This entry searches 12 crystals that contain silver for a formation energy of -1.28 eV/atom, allowing a deviation of 0.06 eV/atom. Each candidate is calculated separately with r2SCAN in VASP.

The mean nearest-neighbour distance of each candidate, known from earlier calculations, is listed in the table below.

```json
[
  {"candidate": "AlAgTe2 (P-42_1m)", "mean nearest-neighbour distance (Å)": 2.781},
  {"candidate": "Ag4Br3Cl (P-43m)", "mean nearest-neighbour distance (Å)": 2.637},
  {"candidate": "In2CoAg3O6 (C2/m)", "mean nearest-neighbour distance (Å)": 2.014},
  {"candidate": "InAg7AuSn (Pm)", "mean nearest-neighbour distance (Å)": 2.881},
  {"candidate": "MgAg2SnS4 (I-42m)", "mean nearest-neighbour distance (Å)": 2.457},
  {"candidate": "NiAg2 (Immm)", "mean nearest-neighbour distance (Å)": 2.706},
  {"candidate": "GaInAg2O4 (P-3m1)", "mean nearest-neighbour distance (Å)": 2.079},
  {"candidate": "VInAg2O5 (P4mm)", "mean nearest-neighbour distance (Å)": 2.049},
  {"candidate": "AgBiTe2 (P4/mmm)", "mean nearest-neighbour distance (Å)": 3.102},
  {"candidate": "AgHF2 (R-3m)", "mean nearest-neighbour distance (Å)": 1.467},
  {"candidate": "LaAg2 (P6/mmm)", "mean nearest-neighbour distance (Å)": 2.959},
  {"candidate": "CuAg2Sn (Pmm2)", "mean nearest-neighbour distance (Å)": 2.839}
]
```

For crystals that contain silver, previous results indicate that the formation energy is mostly higher where the mean nearest-neighbour distance is larger. The choice of the next candidate is based on this trend. The first candidate is AgBiTe2, for which the formation energy comes out as -0.07 eV/atom. As the result exceeds the target, the next candidate should have a smaller mean nearest-neighbour distance. GaInAg2O4, with 2.079 Å, gives -1.31 eV/atom. Since this result is within the tolerance, the crystal in question is the one looked for.